We have 11 crystals of space group R3m. We want one with a maximum zone-centre phonon frequency without LO shift of 150.3 cm⁻¹, give or take 20.0 cm⁻¹. Each candidate is calculated in turn with PET-OMat-S in UPET 0.3.1. For each candidate, earlier calculations provide the volume per atom. These values are collected below.

```
candidate,volume per atom (Å³)
Hg2SeS,28.870
TaNbSiC,14.267
Zn5TeSeS3,22.630
TiNi9Mo2,11.812
Hg2PCl,30.039
BiSb,34.310
Cd2SeS,27.976
Si2Ge2Sn,24.718
AlInSbN,22.159
FeAgSeO,15.992
GaIn4As3N2,22.938
```

Earlier results on crystals of space group R3m help here. Where the volume per atom is larger, the maximum zone-centre phonon frequency without LO shift is mostly lower. The next candidate is chosen on this basis. We calculate AlInSbN first. Its maximum zone-centre phonon frequency without LO shift is 659.8 cm⁻¹. Too high. The next choice is BiSb, whose volume per atom is larger, at 34.310 Å³. Its result is 144.9 cm⁻¹. BiSb meets the target, with 144.9 cm⁻¹. The search took two runs.